### Searching films with (001) faces that contain indium for a target surface energy

We want to find, among 11 films with (001) faces that contain indium, one with a surface energy of 0.39 J/m², give or take 0.04 J/m². Candidates are calculated one after another with PET-OMat-S in UPET 0.3.1. The table below lists the mean nearest-neighbour distance for each candidate, taken from earlier calculations.

```
candidate,crystal structure,film,mean nearest-neighbour distance (Å)
In2AsP(001),P2_13,3.7 Å,2.556
InI(001),Cmcm,4.7 Å,3.209
Ca2InN(001),Cmcm,12.5 Å,2.530
InTe(001),rock salt,9.4 Å,3.095
In2Ni3Sb2(001),C2/m,10.3 Å,2.572
In(001),I-43d,3.9 Å,3.039
Na2InCuP2(001),P-4m2,14.2 Å,2.738
Sc4InN5(001),I4/m,6.8 Å,2.213
ScInO3(001),C2/m,13.3 Å,2.100
GaInO3(001),C2/m,11.8 Å,1.916
AlGaInN3(001),P2_1,9.8 Å,1.916
```

Previous results for films with (001) faces that contain indium point to a trend: a larger mean nearest-neighbour distance mostly comes with a lower surface energy. The search follows this trend.

We start with AlGaInN3(001), which gives 1.82 J/m².

This is above the target, so we move to a crystal with a larger mean nearest-neighbour distance, namely InTe(001) (3.095 Å), which gives 0.16 J/m².

From a straight line through the last two results, the mean nearest-neighbour distance we want is about 2.932 Å. The nearest remaining candidate is In(001) (3.039 Å), giving 0.39 J/m².

This crystal is the one sought, which ends the search after three runs.